At which biaxial strain in the (001) plane does LiHO (P4/nmm) attain a band gap of 4.211 eV within 0.010 eV? I address this question with LDA in Quantum ESPRESSO. Only the settings -2, -1, 0, +1 and +2 % could be computed, so the answer has to be chosen from among them.

The initial run at 0 % gives a value of 4.232 eV. The value lies above the target. With only one point I cannot tell the direction, so I try -2 % next and obtain 4.339 eV. The last step went in the wrong direction, so I turn to +2 %, on the other side. This gives 4.143 eV. A linear estimate from the last two points gives about +0.6 %. I therefore run at +1 %, the nearest available setting, and get 4.184 eV. Neither 0 % nor +1 % reaches 4.211 eV within the tolerance, although these neighbouring settings enclose it. I therefore report 0 %, whose result of 4.232 eV is the closest. From a linear interpolation between the two results, the target would be met at about +0.4 %.